**A search over biaxial strain in the (001) plane for a target minimum direct gap in CdS (zinc blende)**

The question is at which biaxial strain in the (001) plane the minimum direct gap of CdS (zinc blende) reaches 2.03 eV, within 0.01 eV. We answer it with HSE06@PBE calculations in GPAW 26.7.0. The crystal structures had been relaxed with PBEsol before these calculations. Each run must use one of the settings 0, +1.5, +3 and +4.5 %. Other settings are not available.

Run 1 is made at +1.5 %. Result: 1.93 eV.

The result lies below the target. Since one run gives no direction, we probe at 0 % and get 2.03 eV. The result is within the tolerance, which completes the search. In total we made two runs.